# In2Ge2O7 (Fd-3m): finding the pressure that gives a wanted lattice parameter a

The aim here is to find the pressure at which In2Ge2O7 (Fd-3m) has a lattice parameter a of 9.7780 Å, to within 0.0050 Å. The runs were done with MACE-MPA-0+D3(BJ) in MACE 0.3.16. Bear in mind that we can only look at 0, 2, 4 and 6 GPa, since those are the settings for which runs can be done here.

The search begins at 0 GPa, which gives 9.8130 Å. The value so far is too high. Since pressure usually shortens the lattice parameters, the next setting to try is 2 GPa, which gives 9.7803 Å. That meets the target within the tolerance, which ends the search after two runs.